We seek the pressure at which the lattice parameter a of Ti (bcc) comes to 3.123 Å, within 0.007 Å. Each run is a calculation with PBEsol in VASP. The settings open to calculation are 0, 5, 10 and 20 GPa.

The search starts at 0 GPa, where the value is 3.204 Å. The current value is too high. Since pressure usually shortens the lattice parameters, the setting should move accordingly. The next run uses 5 GPa. Its value is 3.160 Å. The last two runs define a straight line. It meets the target at roughly 9.2 GPa, so the next run is at 10 GPa. The value is 3.121 Å. With this result the target is met within the tolerance. In total the search took three runs.

The runs discussed so far are summarised in the table below, in the sequence in which they were performed.

| pressure (GPa) | a (Å) |
|---|---|
| 0 | 3.204 |
| 5 | 3.160 |
| 10 | 3.121 |